### The band gap of Ga2TeSe (P-6m2) as a function of strain along [11-20] under uniaxial stress

This section determines the strain along [11-20] under uniaxial stress at which the band gap of Ga2TeSe (P-6m2) reaches 0.984 eV, within 0.020 eV. The answer is obtained from HSE06 calculations in VASP 6.6.1. The crystal structures had been relaxed beforehand with PBE+D3(BJ). The available runs are restricted to the settings -2, -1, 0, +1 and +2 %.

The search starts at 0 %, where the result is 0.895 eV. The result lies below the target. To establish the direction, a second calculation is carried out at +2 %, which yields 0.717 eV. From the last two runs, a linear estimate puts the target at approximately −1.0 %. The next run is therefore at −1 %, the nearest setting available, and gives 0.985 eV. The result agrees with the target of 0.984 eV within the tolerance, so no further run is needed.